### Screening crystals that contain phosphorus for a given elastic constant C33

The aim here is to find, among 11 crystals that contain phosphorus, one with an elastic constant C33 of 303.02 GPa to within 10.00 GPa. Each candidate is calculated in turn using PBEsol in the unnamed plane-wave code.

Each candidate's mean nearest-neighbour distance has been calculated before, and the values are gathered here.

| candidate | structure | mean nearest-neighbour distance (Å) |
|---|---|---|
| GaBP2 | P3m1 | 2.095 |
| AlIn3P3N | P3m1 | 2.341 |
| Al5AsP3N | R3m | 2.233 |
| Cd2PCl | R3m | 2.521 |
| ThNi2P2 | P4/nmm | 2.436 |
| K4CdP2 | R-3m | 2.890 |
| Ga6Sb3As2P | P3m1 | 2.497 |
| Al5Sb3P2 | R3m | 2.486 |
| In5As3P2 | R3m | 2.581 |
| Mo2SiP | P-6m2 | 2.445 |
| LuPt4P2 | P4_2/mnm | 2.413 |

Among crystals that contain phosphorus, earlier results indicate that the mean nearest-neighbour distance and the elastic constant C33 tend to move in opposite directions. This is used to guide the choice. First up is ThNi2P2, which gives 277.79 GPa. With the result below the target, we try LuPt4P2, whose mean nearest-neighbour distance of 2.413 Å is smaller. Its result is 254.73 GPa. The outcome for LuPt4P2 runs against the rule of thumb, so the mean nearest-neighbour distance cannot be all that matters. We proceed with the remaining candidates. With the result below the target, we try AlIn3P3N, whose mean nearest-neighbour distance of 2.341 Å is smaller. Its result is 156.08 GPa. Here the trend fails: AlIn3P3N lands further from the target, so factors other than the mean nearest-neighbour distance must play a part. The search goes on. Since the result is below the target, the next candidate should have a smaller mean nearest-neighbour distance. We pick GaBP2 (2.095 Å), which gives 307.94 GPa. This crystal fits the target of 303.02 GPa, which ends the search.